### Finding the pressure that gives MgZnCd2Te4 (Pm) a chosen minimum direct gap

We want the pressure at which MgZnCd2Te4 (Pm) has a minimum direct gap of 1.15 eV, within 0.02 eV. To find it, runs are made with PBEsol in VASP. Runs are possible at 0, 1.5, 3, 4.5 and 6 GPa and at no other settings.

The search starts at 0 GPa. The result there is 0.96 eV.

With the first run already at an end of the range and its value too low, there was just one direction left to go. Moving that way to 3 GPa gave 1.14 eV. The result falls within the tolerance, so no further runs are needed. In all, two runs were made.